The task is to pick, from 10 films that contain tin, a crystal whose surface energy is 1.4 J/m², within 0.1 J/m². The surface energy is computed with PBE in VASP 6.6.1, one candidate after another.

From earlier calculations, the mean nearest-neighbour distance of each candidate is already known:

```
candidate,crystal structure,film,mean nearest-neighbour distance (Å)
Tl2CdSnTe4(100),I-42m,8.7 Å,2.99
BaSnS2(010),P2_1/c,18.7 Å,2.73
SnTe(110),rock salt,4.5 Å,2.98
Ge2Sn2Te3Se(010),Cm,4.3 Å,2.77
MnNi2Sn(110),Heusler,6.4 Å,2.55
Na2AgSn(10-10),P6_3/mmc,12.6 Å,2.97
IrSnO4(100),Cmmm,13.3 Å,2.00
GeSnO4(010),P2_12_12,7.7 Å,1.87
LaSn3(111),Cu3Au type,8.3 Å,3.18
Ni3Sn(100),Pmmn,4.3 Å,2.52
```

Among films that contain tin, the earlier results show a trend: a larger mean nearest-neighbour distance mostly comes with a lower surface energy. This tells us where to look.

1. The first candidate, MnNi2Sn(110), gives 1.2 J/m².
2. That is too low, so the next candidate should have a smaller mean nearest-neighbour distance: Ni3Sn(100), with 2.52 Å. It gives 1.3 J/m².

This crystal matches the target within tolerance, which ends the search.